This entry determines the strain along the line at right angles to a shortest lattice vector under uniaxial stress at which InS (single layer) attains a band gap of 1.74 eV, within a tolerance of 0.01 eV. The calculations use PBE and were run in Quantum ESPRESSO. Calculations can be performed only at the following settings: -1.6, -0.8, 0, +0.8 and +1.6 %.

At 0 %, the starting point, the result is 1.66 eV.

The result lies below the target. To establish which way to move, a second run is made at -1.6 %, yielding 1.75 eV.

It agrees with the target of 1.74 eV within the tolerance, which concludes the search.

If one interpolates between the runs, the setting for exactly 1.74 eV is about -1.422 %.